### Adjustment of strain along [001] under uniaxial stress to a target volume per atom in Mg3Cd (Cu3Au type)

We determine the strain along [001] under uniaxial stress for which the volume per atom of Mg3Cd (Cu3Au type) comes to 21.466 Å³, within 0.006 Å³, by a sequence of calculations with PBEsol in VASP 6.6.1. At settings other than 0, +0.8, +1.6 and +2.4 %, no runs could be done.

Starting at 0 %, one obtains 21.342 Å³. The current result is too low, and stretching a crystal usually gives it more volume. This fixes the side on which the next setting is chosen. At +1.6 % the calculation gives 21.435 Å³. A straight line fitted through the two latest points meets the target near +2.13 %. The closest setting available, +2.4 %, yields 21.468 Å³. This lies within the tolerance, and the search ends after three runs.

The runs are summarized below in the order in which they were performed.

| strain (%) | volume per atom (Å³) |
|---|---|
| 0 | 21.342 |
| 1.6 | 21.435 |
| 2.4 | 21.468 |